# Al2AsP (P3m1): strain along [0001] under uniaxial stress required for a given mean nearest-neighbour distance

Problem: at which strain along [0001] under uniaxial stress does the mean nearest-neighbour distance of Al2AsP (P3m1) reach 2.3807 Å, within 0.0010 Å? Calculations with GFN1-xTB in tblite answer this. The calculations are restricted to the settings -3, -2, -1 and 0 %.

A first calculation at 0 % returns 2.3878 Å. The last result is too high, and stretching a crystal usually moves its atoms apart. Accordingly, -2 % is tried next. It yields 2.3749 Å. A straight line through the last two runs reaches the target at about -1.1 %. The nearest available setting is -1 %, which gives 2.3811 Å. The tolerance is met, so no further run is needed.